### Screening crystals that contain hafnium by volume per atom

The task is to find which of 11 crystals that contain hafnium has a volume per atom of 20.4 Å³, to within 0.3 Å³. Calculations with r2SCAN in the unnamed code give the volume per atom of one candidate at a time. The following table gives the known mean atomic mass of all candidates.

| candidate | structure | mean atomic mass (u) |
|---|---|---|
| Hf3Ta5C8 | R-3m | 96.0 |
| HfTiPC | P3m1 | 67.3 |
| Zr3HfN4 | I4/mmm | 63.5 |
| Zr2HfTi2NbN6 | Amm2 | 52.8 |
| HfTiCN | R-3m | 63.1 |
| HfNbSi | Ima2 | 99.8 |
| Hf2AlPt2Sb | I-42d | 149.3 |
| HfTi3N4 | C2/m | 47.3 |
| Hf2Ti3NbN6 | Cm | 56.5 |
| ZrHfO4 | C2/m | 55.6 |
| BaHf2PbO6 | I4mm | 79.8 |

The search draws on a trend among crystals that contain hafnium: in earlier results, those with a higher mean atomic mass mostly show a larger volume per atom.

First in line is BaHf2PbO6, with a calculated volume per atom of 14.5 Å³. To raise the result, the next candidate is Hf2AlPt2Sb, whose mean atomic mass of 149.3 u is higher. It gives 20.5 Å³. This matches the target of 20.4 Å³, and the search stops after two runs.